One candidate at a time, the effective electron mass of 10 crystals that contain caesium is calculated with optB88-vdW in CP2K 2026.2 until one comes to 0.41 mₑ, within 0.02 mₑ.

The band gap of each candidate is known from previous calculations:

```
candidate           structure  band gap (eV)
CsLi3F4                 Pm-3m            3.5
CsCaF3       cubic perovskite            7.1
Cs2SnBr5Cl               I4mm            0.9
CsCl                CsCl type            5.2
Cs2NaInCl6              Fm-3m            2.9
CsSnICl2               P4/mmm            0.6
CsBiS2                   R-3m            1.2
Cs2NaYCl6               Fm-3m            5.1
CsAlTeSe                 Fmmm            2.1
Cs2SnBr4Cl2            I4/mmm            1.0
```

Trend from earlier results, limited to crystals that contain caesium: larger band gap, mostly larger effective electron mass. Candidates are picked accordingly. For Cs2NaYCl6, the first candidate, the effective electron mass comes out as 2.08 mₑ. The value is above the target, so Cs2SnBr5Cl comes next. Its band gap, 0.9 eV, is smaller, and its result is 0.33 mₑ. From the last two points, a linear estimate points to a band gap of roughly 1.1 eV. CsBiS2, with 1.2 eV, is the nearest candidate left. Its result is 0.23 mₑ. The result for CsBiS2 lies further from the target, although the band gap suggested otherwise. The search continues with this in mind. To bring the value up, CsAlTeSe is taken next, with a larger band gap of 2.1 eV. It gives 0.42 mₑ. It matches the target of 0.41 mₑ. Search complete after four runs.